Finding the right pressure for a chosen volume per atom in CdGeAsN (P3m1)

We look for the pressure that gives CdGeAsN (P3m1) a volume per atom of 19.2 Å³, within 0.1 Å³. Each run is a SevenNet-0 calculation in SevenNet. Runs were possible at a fixed set of settings only. These were 0, 1, 2 and 3 GPa.

The first run is at 0 GPa. It gives 19.7 Å³. The current value is too high. Here the physics helps, since pressure lowers the volume per atom. The next setting is therefore 1 GPa. It gives 19.4 Å³. A straight line through the last two runs hits the target at about 1.7 GPa. The nearest available setting is 2 GPa. It gives 19.1 Å³. The value is within the tolerance. No further runs are needed.